Among 12 films that contain antimony, the search looks for one whose surface energy comes to 0.572 J/m², give or take 0.030 J/m², calculating candidates one by one with PBE in GPAW 26.7.0. For every candidate, the mean nearest-neighbour distance is known from previous calculations, as the following table shows.

```json
[
  {"candidate": "AlGa2SbAs2(100)", "crystal structure": "I-4m2", "film": "6.3 Å", "mean nearest-neighbour distance (Å)": 2.52},
  {"candidate": "NaZnSb(100)", "crystal structure": "P4/nmm", "film": "6.7 Å", "mean nearest-neighbour distance (Å)": 2.84},
  {"candidate": "Ga3Sb2As(010)", "crystal structure": "Imm2", "film": "19.3 Å", "mean nearest-neighbour distance (Å)": 2.56},
  {"candidate": "AuGe2SbTe5(11-20)", "crystal structure": "P3m1", "film": "8.5 Å", "mean nearest-neighbour distance (Å)": 2.76},
  {"candidate": "BiSbTe2S(010)", "crystal structure": "C2/m", "film": "4.2 Å", "mean nearest-neighbour distance (Å)": 2.65},
  {"candidate": "BaCdSbF(100)", "crystal structure": "P4/nmm", "film": "9.3 Å", "mean nearest-neighbour distance (Å)": 2.73},
  {"candidate": "AlIn2SbAs2(100)", "crystal structure": "Imm2", "film": "6.5 Å", "mean nearest-neighbour distance (Å)": 2.62},
  {"candidate": "Al3Ga3Bi2SbAs3(010)", "crystal structure": "Cm", "film": "19.2 Å", "mean nearest-neighbour distance (Å)": 2.55},
  {"candidate": "B2SbAs(11-20)", "crystal structure": "P3m1", "film": "7.1 Å", "mean nearest-neighbour distance (Å)": 2.08},
  {"candidate": "BSb(110)", "crystal structure": "zinc blende", "film": "9.3 Å", "mean nearest-neighbour distance (Å)": 2.24},
  {"candidate": "BaCd2Sb2(10-11)", "crystal structure": "P-3m1", "film": "7.5 Å", "mean nearest-neighbour distance (Å)": 2.96},
  {"candidate": "ZnInNiSb(11-20)", "crystal structure": "P3m1", "film": "4.2 Å", "mean nearest-neighbour distance (Å)": 2.52}
]
```

For films that contain antimony, previous calculations show that those with a larger mean nearest-neighbour distance usually have a lower surface energy, and the search makes use of this trend. The calculation begins with Al3Ga3Bi2SbAs3(010) and returns 0.381 J/m². The result falls short, which calls for a crystal with a smaller mean nearest-neighbour distance. The choice falls on AlGa2SbAs2(100), at 2.52 Å, and the calculation gives 0.585 J/m². This result is close enough to the target of 0.572 J/m², which makes this crystal the one sought.